# Control of the mean nearest-neighbour distance of ScAlN2 (P4/mmm) by biaxial strain in the (100) plane

The question was at which biaxial strain in the (100) plane the mean nearest-neighbour distance of ScAlN2 (P4/mmm) comes to 2.1314 Å, within 0.0009 Å. We answered it with PET-OMAD-S+D3(BJ) calculations in UPET 0.3.1. Runs can be performed at -0.8, 0, +0.8 and +1.6 %, and at no other setting.

We started at 0 % and obtained 2.1255 Å. So far the result is too low. It is known that stretching a crystal usually moves its atoms apart. The search therefore moves to +0.8 %. There the value is 2.1317 Å. This meets the tolerance. In total, the search required two runs. From interpolation between the runs, exactly 2.1314 Å corresponds to about +0.761 %.